## Matching a target density within crystals of space group R-3m that contain carbon

I look for a density of 12.7 g/cm³, within 0.4 g/cm³, among 14 crystals of space group R-3m that contain carbon. Each candidate is calculated separately with PBE in the unnamed plane-wave code. The table gives the known mean atomic mass of every candidate.

| candidate | mean atomic mass (u) |
|---|---|
| H3C2 | 5.4 |
| Mo4C3 | 60.0 |
| Mo2C3 | 45.6 |
| La2Hf3C | 137.6 |
| Hf4C | 145.2 |
| HfC | 95.3 |
| AlC2 | 17.0 |
| Zr3Ti2C5 | 42.9 |
| ZnC2 | 29.8 |
| BeC3 | 11.3 |
| HfMoC2 | 74.6 |
| Be2C3 | 10.8 |
| SiC3 | 16.0 |
| TaWC2 | 97.2 |

I rely on a trend seen in earlier results for crystals of space group R-3m that contain carbon: a higher mean atomic mass usually means a higher density.

First candidate: Mo4C3. Result: 8.7 g/cm³.

That is below the target. Next is TaWC2, with a higher mean atomic mass of 97.2 u. Result: 14.9 g/cm³.

A straight line through the last two results puts the target at a mean atomic mass of about 84.0 u. Of those left, HfMoC2 comes nearest, at 74.6 u. It gives 10.9 g/cm³.

Linear estimate: the target lies near a mean atomic mass of 84.8 u. The closest remaining candidate is HfC (95.3 u), which gives 12.6 g/cm³.

So this is the one, and I stop here.